## The volume per atom of Sc2Al2InN5 (R-3m) as a function of strain along [0001] under uniaxial stress

Using PBE in SIESTA 5.4.2, we search for the strain along [0001] under uniaxial stress that gives Sc2Al2InN5 (R-3m) a volume per atom of 10.630 Å³, within 0.010 Å³. The settings available for the runs were -1, 0, +1 and +2 %, and no others.

At 0 %, the first calculation gives 10.701 Å³. The value so far is too high. Since stretching a crystal usually gives it more volume, the next setting should lie on the side that corrects this, so we try -1 %, which gives 10.632 Å³. The result is within the tolerance, so the search is complete after two runs in total.